Among 12 crystals of space group R-3m that contain oxygen, one is sought whose elastic constant C33 lies within 9 GPa of 62 GPa. The elastic constant C33 is obtained candidate by candidate from MACE-MPA-0 calculations in MACE.

Values of the formation energy from earlier calculations are given for each candidate in the table below.

```
candidate  formation energy (eV/atom)
Mg4Zn3O7                      -2.2346
Zr3HfO8                       -3.5044
YCuO2                         -2.5039
Ga6O                          -0.4055
RbKCu2O3                      -0.9045
AuSbO2                        -0.7386
Ba2HgB2O6                     -2.3777
Mg3Cu2O5                      -1.8507
CaPd4O8                       -0.9229
Ti3Cd2O8                      -2.5172
HfGeO4                        -2.4032
Ti3NO3                        -2.5452
```

The choice is guided by earlier results for crystals of space group R-3m that contain oxygen, in which a higher formation energy is mostly accompanied by a lower elastic constant C33. The first candidate is Mg3Cu2O5, with an elastic constant C33 of 280 GPa. The value lies above the target, so Ga6O, whose formation energy of -0.4055 eV/atom is higher, is calculated next, giving 59 GPa. The result falls within the tolerance of the target, so this is the crystal being sought.